**Finding the strain along [100] under uniaxial stress that gives Hf5TiN6 (P4/mmm) a desired transverse strain**

For Hf5TiN6 (P4/mmm), we searched for the strain along [100] under uniaxial stress that brings the transverse strain to −0.41 %, allowing a deviation of 0.06 %, using PBEsol as implemented in Quantum ESPRESSO. Runs are available at -2, -1, +1 and +2 % and at no other settings.

Our first calculation was done at +1 %. It yields −0.28 %.

The value so far is too high. Since a crystal that is stretched in one direction usually shrinks across it, the next run moved to +2 %, which gave −0.56 %. Between +1 % and +2 %, two neighbouring settings, the result passes through −0.41 %, yet neither run is within the tolerance. We therefore report +1 % as the closest, at −0.28 %, and note that linear interpolation gives about +1.5 %.